For NiSi (Pnma) I look for the biaxial strain in the (100) plane that brings the volume per atom to 12.081 Å³, give or take 0.010 Å³, using PBE in VASP. Runs are possible at -1.5, -1, -0.5 and 0 % only, so I have to work with those points.

The first setting I try is 0 %. Result: 12.221 Å³. The last result is too high, and stretching a crystal usually gives it more volume. I therefore chose -0.5 % as the next setting. Result: 12.148 Å³. Taking the last two points as a straight line puts the target at roughly -0.96 %, so I go to -1 %, the nearest setting. It gives 12.076 Å³. This is close enough to 12.081 Å³, and the search ends.

For reference, here are all the runs, in the order I ran them.

```json
[
  {"strain (%)": 0, "volume per atom (Å³)": 12.221},
  {"strain (%)": -0.5, "volume per atom (Å³)": 12.148},
  {"strain (%)": -1, "volume per atom (Å³)": 12.076}
]
```